We look for a maximum zone-centre phonon frequency without LO shift of 286 cm⁻¹, within 10 cm⁻¹, among 10 crystals of four elements. One crystal is calculated at a time. The method is PBE, and the program is VASP. Each candidate has a known bulk modulus from previous calculations. The table shows these values.

| candidate | structure | bulk modulus (GPa) |
|---|---|---|
| NiRuSiGe | P2_1 | 177 |
| ScInCdO4 | R3m | 132 |
| GaInAsN | Pmm2 | 81 |
| Zn4CdTe4S | Imm2 | 45 |
| ZrHfGeO6 | P3m1 | 224 |
| Li2NbBiO6 | R-3 | 119 |
| Sc2Al2InN5 | C2/m | 199 |
| TiVMnCo | P4mm | 197 |
| In5SbAs2P2 | Imm2 | 49 |
| GaIn2Sb2P | P3m1 | 45 |

For crystals of four elements, earlier data link bulk modulus and maximum zone-centre phonon frequency without LO shift. A higher bulk modulus mostly comes with a higher maximum zone-centre phonon frequency without LO shift. The search follows this link.

1. The search starts with In5SbAs2P2. The result is 297 cm⁻¹.
2. The last result is too high. A lower bulk modulus should help, so Zn4CdTe4S (45 GPa) is calculated. It gives 283 cm⁻¹.

This crystal is the one that was searched for.